Density of Zn2CdS3 (I-4m2) as a function of biaxial strain in the (001) plane

Calculations with PET-OMat-S in UPET were used to determine the biaxial strain in the (001) plane at which the density of Zn2CdS3 (I-4m2) reaches 4.242 g/cm³, within 0.007 g/cm³. No settings other than -2, -1, 0, +1 and +2 % were considered in the calculations.

First, a run at 0 % is performed, giving 4.260 g/cm³.

The next run used +2 %, which gave 4.195 g/cm³. This setting was chosen on the side indicated by physics, since stretching a crystal usually lowers its density and the preceding value was too high.

The last two runs, joined by a straight line, place the target at about +0.6 %. At +1 %, the nearest setting available, 4.226 g/cm³ is obtained.

Between the neighbouring settings 0 % and +1 % the result passes through the target 4.242 g/cm³, but neither setting gives a value within the tolerance. A straight line through the two results meets the target at about +0.5 %. The closer setting is +1 %, with 4.226 g/cm³.